The question is which of 10 crystals of space group P4/mmm reaches a band gap of 2.93 eV to within 0.20 eV. Candidates are calculated one after another with HSE06@PBE in GPAW 26.7.0. Structural relaxation preceded these calculations and was done with r2SCAN.

Already available for all candidates is the mean atomic mass, tabulated below.

```json
[
  {"candidate": "CsPbICl2", "mean atomic mass (u)": 108},
  {"candidate": "CaZnF4", "mean atomic mass (u)": 30},
  {"candidate": "Ba3HfSn2O9", "mean atomic mass (u)": 65},
  {"candidate": "RbAlF4", "mean atomic mass (u)": 31},
  {"candidate": "Cd2AgCCl", "mean atomic mass (u)": 76},
  {"candidate": "KLaSn2O6", "mean atomic mass (u)": 51},
  {"candidate": "BaHfSO2", "mean atomic mass (u)": 76},
  {"candidate": "Tl2SnPbF6", "mean atomic mass (u)": 85},
  {"candidate": "Ba2ZrPbO6", "mean atomic mass (u)": 67},
  {"candidate": "CaHfAl2O6", "mean atomic mass (u)": 37}
]
```

For crystals of space group P4/mmm, previous results show that the band gap is mostly smaller where the mean atomic mass is higher. The next candidate is chosen with this in mind.

CaZnF4 is calculated first, giving a band gap of 6.58 eV. Above target. Next: Ba2ZrPbO6, higher mean atomic mass (67 u). Result: 1.60 eV. A straight line through the last two results puts the target at a mean atomic mass of about 57 u. Of the remaining candidates, KLaSn2O6 (51 u) comes nearest, and it gives 3.18 eV. The result exceeds the target. The next candidate therefore has a higher mean atomic mass: Ba3HfSn2O9 (65 u), which gives 3.14 eV. No crystal was found to meet the target of 2.93 eV. According to the rule governing the search and the values obtained so far, the required mean atomic mass lies between 65 u and 67 u, and none of the untried candidates lies within that span. Closest recorded value: 3.14 eV, for Ba3HfSn2O9.